# The biaxial strain in the (0001) plane needed for a set mean nearest-neighbour distance of HfN (NiAs type)

For HfN (NiAs type), find the biaxial strain in the (0001) plane that gives a mean nearest-neighbour distance of 2.2624 Å, within 0.0030 Å. Method PBEsol, program VASP. Runs are possible only at -3, -1.5, 0, +1.5 and +3 %.

Start at +3 %, giving 2.2816 Å. So far the value is too high. It is known that stretching a crystal usually moves its atoms apart, so the next run uses +1.5 % and gives 2.2644 Å. This meets the target: +1.5 %, with 2.2644 Å, after two runs.